## Finding the share of S replaced by O that gives ZnS (zinc blende) its target mean nearest-neighbour distance

The question for ZnS (zinc blende) is at which share of S replaced by O its mean nearest-neighbour distance reaches 2.0682 Å, within 0.0100 Å. We answer it with PET-OMAD-S calculations in UPET. We can run the calculations at 0, 25, 50, 75 and 100 % and at no other settings.

The first run, at 50 %, gives 2.0883 Å. Since the result is too high and a single run gives no direction, we add a run at 0 %, which gives 2.3199 Å. That moved away from the target, so we switch to the other side and try 75 %. Result: 2.0326 Å. No setting hits the target. The target of 2.0682 Å falls between the results for 50 % and 75 %, but neither lands within the tolerance. The closest is 50 %, at 2.0883 Å. A straight line between the two puts the target at roughly 59 %.